Target: a shortest interatomic distance of 2.583 Å ± 0.002 Å for HgS (zinc blende). Setting varied: uniaxial strain along z. Method: PBE, run in the unnamed plane-wave code. The accessible settings are limited to -3, -2.5, -2, -1.5, -1, -0.5, 0, +1, +1.5, +2, +2.5 and +3 %.

First run: 0 %, giving 2.594 Å. So far the value is too high, and stretching a crystal usually moves its atoms apart. Hence the next run uses -0.5 %. Result: 2.590 Å.

A straight line through the last two runs reaches the target at about -1.37 %. The nearest available setting is -1.5 %, which gives 2.582 Å. The target 2.583 Å is met within the tolerance, and the search ends.